# Tuning the lattice parameter c of Co7Pd6Pt (P4/mmm) by pressure

The question is at which pressure the lattice parameter c of Co7Pd6Pt (P4/mmm) comes to 25.563 Å to within 0.020 Å. It is answered by calculations with MACE-MPA-0 in MACE 0.3.16. No setting other than 0, 4, 8, 12 and 16 GPa can be used in the runs.

Run 1, at 0 GPa, gives 25.995 Å. The current result is too high. It is known that pressure usually shortens the lattice parameters, so the search moves to 8 GPa, where the value is 25.729 Å.

A straight line through the last two runs reaches the target at about 13.0 GPa. The nearest available setting is 12 GPa, which gives 25.640 Å. Drawing a straight line through the two latest results puts the target near 15.5 GPa, so the next run is at 16 GPa. It gives 25.562 Å. The result agrees with the target of 25.563 Å to within the tolerance, so the search is complete after four runs.